Finding the pressure that gives TaPtSe4 (C2/m) the wanted mean nearest-neighbour distance

This entry tracks the search for the pressure that brings the mean nearest-neighbour distance of TaPtSe4 (C2/m) to 2.5413 Å, within 0.0008 Å, using LDA calculations in SIESTA 5.4.2. Runs exist for 0, 1, 2, 3 and 4 GPa and for no other settings.

We start at 0 GPa, which gives 2.5562 Å. The value so far is too high. Since pressure usually brings the atoms closer together, the next setting to try is 1 GPa, which gives 2.5526 Å. Going by a straight line through the last two runs, the target should be at about 4.1 GPa. Running at the nearest setting, 4 GPa, gives 2.5408 Å. That is within the tolerance, so the search stops here.